The volume per atom of LiCoO2 (R-3m) is to be brought to 7.89 Å³, within 0.01 Å³, by choice of the strain along [0001] under uniaxial stress. Runs at several settings are calculated with PET-OMAD-S in UPET 0.3.1. Runs may be carried out at 0, +0.5, +1 and +1.5 %, and at no other settings.

A starting run at +0.5 % yields 7.92 Å³.

Because stretching a crystal usually gives it more volume, a value that is too high indicates on which side the next setting should lie. The setting 0 % was taken and yielded 7.89 Å³. The result lies close enough to the target, and no further runs are needed. In total, two runs were made.